# Density of WO3 (ReO3 type) as a function of share of O replaced by S

For WO3 (ReO3 type), we look for the share of O replaced by S that gives a density of 6.07 g/cm³ within 0.10 g/cm³. The density is calculated with PET-MAD-S 1.6, using UPET 0.3.1. For this question, the set of allowed settings is fixed: 0, 33.3, 50, 83.3 and 100 %.

The first setting tried is 0 %, which gives 7.04 g/cm³. The result of the first run, made at the edge of the range of settings, was above the target. This leaves settings on one side only. Of these, 33.3 % is run next, with the result 6.09 g/cm³. This is within the tolerance, so the search ends.